## Searching among crystals that contain phosphorus for a crystal with a set volume per atom

Among 16 crystals that contain phosphorus, I look for one whose volume per atom is 15.7 Å³ within 0.7 Å³. Each candidate gets its own PET-OMat-S calculation in UPET 0.3.1.

Below, each candidate is listed with its mean atomic mass, which I already have.

```
candidate,structure,mean atomic mass (u)
Al6Ag2As3PTe4,Fmm2,71.49
AlIn5As3P3,P3m1,76.56
Mn4P,Pm-3m,50.15
AlBPN,P3m1,20.69
B12AsP,R3m,16.83
Cs4Sb3P3,Cm,98.98
GaBP2,P-4m2,35.62
InB3P2N2,P3m1,29.65
SrPd2BiP,I4mm,108.08
TaW2MoP4,Amm2,96.06
GaIn5P6,P31m,69.14
NaSnP,P6_3mc,57.56
In2AsP,P-4m2,83.88
CoAsP,P2_1,54.94
AlGa6As4P3,R3m,59.85
Al4SbAsP2,Amm2,45.82
```

I choose the next candidate using a trend seen earlier for crystals that contain phosphorus: where the mean atomic mass is higher, the volume per atom is mostly larger as well. The first candidate is AlIn5As3P3, with a volume per atom of 27.0 Å³. Too high, so I move to a lower mean atomic mass and pick Al4SbAsP2 (45.82 u). The result is 23.7 Å³. That is too high, so I take a crystal with a lower mean atomic mass next: AlBPN, whose mean atomic mass is 20.69 u. It gives 11.6 Å³. A linear estimate from the last two results gives a mean atomic mass of roughly 29.21 u. The closest remaining candidate is InB3P2N2 (29.65 u), which yields 11.4 Å³. The rule of thumb fails for InB3P2N2: its result is further from the target. So the mean atomic mass does not settle it, and I keep searching. We are below the target and move to GaBP2, whose mean atomic mass of 35.62 u is higher. This gives 15.9 Å³. With this crystal the search is complete after five runs.